I sought the share of Si replaced by Ge at which the band gap of SiO2 (P4_12_12) reaches 8.5 eV within 0.1 eV, using mBJ calculations in VASP 6.6.1. The crystal structures were relaxed beforehand with PBEsol. Calculations can be carried out only at the following settings: 0, 25, 50, 75 and 100 %.

The initial calculation at 50 % resulted in 6.6 eV. The result is too low, but one point cannot show the direction of change, so I added a run at 25 %. This gave 7.1 eV. Since the change was in the right direction but too small, I pushed further, to 0 %, and found 8.5 eV. This lies within the tolerance around the target of 8.5 eV, so I ended the search after three runs.